Searching crystals of three elements for a wanted mean nearest-neighbour distance

Among 16 crystals of three elements, the task is to find one with a mean nearest-neighbour distance of 2.7780 Å, within 0.0400 Å. Candidates were run with SevenNet-l3i5 in SevenNet 0.13.0, one by one.

The mean atomic mass of every candidate is already known and is listed below.

| candidate | structure | mean atomic mass (u) |
|---|---|---|
| CoWSi | half-Heusler | 90 |
| Al5GaN6 | C2/m | 24 |
| Si3CO8 | P3 | 19 |
| La3ScGe3 | P-6m2 | 97 |
| Zn3Al2S6 | R3 | 40 |
| CdTiO3 | Imma | 42 |
| ReMoO6 | P4/nmm | 47 |
| Ca3HgO4 | P4/mmm | 48 |
| ZrFeP | P-62m | 59 |
| NbRu3O8 | Cmmm | 44 |
| Si2Ge3Sn3 | Cm | 79 |
| Al3InN4 | Cmmm | 31 |
| Sr2CaF6 | Immm | 37 |
| NiPd2Sn | P4/mmm | 98 |
| TaNb5Fe7 | R3m | 80 |
| Al3CoCu | P3m1 | 41 |

The choice is guided by earlier results for crystals of three elements. In these, crystals with a higher mean atomic mass mostly also have a larger mean nearest-neighbour distance.

The search begins with Al3InN4, which gives 2.0829 Å.

That is too low, so a crystal with a higher mean atomic mass comes next: Si2Ge3Sn3, with a mean atomic mass of 79 u. It gives 2.5395 Å.

The value falls short, which points to a crystal with a higher mean atomic mass. Next is NiPd2Sn (98 u), giving 2.7962 Å.

The search is finished: this is the crystal that was sought, found after three runs.